Objective: find the share of Ti replaced by Hf at which the electronic permittivity of TiO2 (I4_1/amd) reaches 5.975, within 0.100. Method: PBEsol calculations in VASP 6.6.1. Calculations can be carried out for 0, 25, 50, 75 and 100 % only, and at no other setting.

At 0 %, the first result is 6.717. The extreme setting used first gave a value above the target, so the search continues on one side only, with 50 %. The result is 5.413. The last two runs, joined by a straight line, give an estimate of about 28 %. The next run is at 25 %, the nearest setting available, and gives 5.989. The result meets the target of 5.975 within tolerance. The search ends after three runs.